Which of 8 crystals of space group Cm has a Young's modulus of 145.3 GPa, within 3.0 GPa? We answer this by calculating the Young's modulus with MACE-MPA-0+D3(BJ) in MACE 0.3.16, one candidate after the other. The following table gives the mean nearest-neighbour distance for each candidate, as obtained in earlier calculations.

```
candidate      mean nearest-neighbour distance (Å)
Cd4HgS5                                      2.544
HfIn2GeO7                                    1.898
GeSnBi4Te8                                   3.030
Cd4HgTe5                                     2.833
W4Te3Se5                                     2.581
Al3In3Sb3As2P                                2.552
Ti3VO8                                       1.850
Cd4HgSe5                                     2.660
```

For crystals of space group Cm, earlier results suggest that the Young's modulus is mostly lower when the mean nearest-neighbour distance is larger. The choice of candidates follows this trend.

For the first candidate, HfIn2GeO7, the calculation gives 102.7 GPa.

The result is below the target. We move to a crystal with a smaller mean nearest-neighbour distance, Ti3VO8 at 1.850 Å, and obtain 147.0 GPa.

That settles it after two runs: this crystal is the one we were looking for.